We look for a minimum optical phonon frequency of 32 cm⁻¹, within 3 cm⁻¹, among 11 crystals that contain cadmium. The candidates are calculated one after the other with CHGNet 0.3.0+D3(BJ), run in the chgnet package.

For every candidate, the volume per atom is already known from earlier calculations. Here they are.

```
candidate  structure  volume per atom (Å³)
ZnCdSe2         P3m1                25.464
CdZnS2          P3m1                22.146
CdSnO2          P4mm                15.819
CdS         wurtzite                25.305
ZnCdSeS         P3m1                23.894
Cd2TeSe        P-4m2                31.597
Mg2CdN2        P-3m1                12.474
Cd2SeS         P-4m2                26.894
CdHgS2         P-4m2                25.623
Cd2SnO4         Pbam                12.964
ZnCdTe2         P3m1                31.149
```

Among crystals that contain cadmium, a larger volume per atom has mostly gone with a lower minimum optical phonon frequency in earlier results. This helps us decide which candidate to try.

Our first calculation is for Cd2SnO4. The minimum optical phonon frequency is 60 cm⁻¹. Too high. To bring the value down, we move to a larger volume per atom. The next candidate is CdZnS2 with 22.146 Å³, and it gives 40 cm⁻¹. A linear estimate from the last two results points to a volume per atom of about 25.819 Å³. Among the remaining crystals, CdHgS2 is closest at 25.623 Å³, and it yields 33 cm⁻¹. This crystal meets the target of 32 cm⁻¹. The search took three runs.